Using UPET and PET-OMat-S, we sought the biaxial strain in the (100) plane at which the density of Ti6CN5 (C2/m) comes to 5.15 g/cm³, with a tolerance of 0.01 g/cm³. The calculations are limited to 0, +0.75, +1.5 and +2.25 %.

The run at 0 % comes first and gives 5.25 g/cm³.

With the value too high and given that stretching a crystal usually lowers its density, the search continues at +1.5 %: 5.15 g/cm³.

This lies close enough to the target of 5.15 g/cm³, and the search is complete after two runs.